We determine the shear strain between [001] and [110] at which Al (fcc) has a mean nearest-neighbour distance of 2.810 Å. The tolerance is 0.002 Å. Calculations use LDA as implemented in VASP. Calculations are available only at 0, +1.12, +2.25 and +3.38 %.

We begin with 0 %, which gives 2.822 Å. A value that is too high results from the first, extreme setting. Only the settings on one side stay in play. +2.25 % follows and gives 2.799 Å. Fitting a straight line to the last two points gives roughly +1.2 %. The nearest setting we can use is +1.12 %. It returns 2.810 Å. It matches 2.810 Å within the tolerance. The search ends after three runs.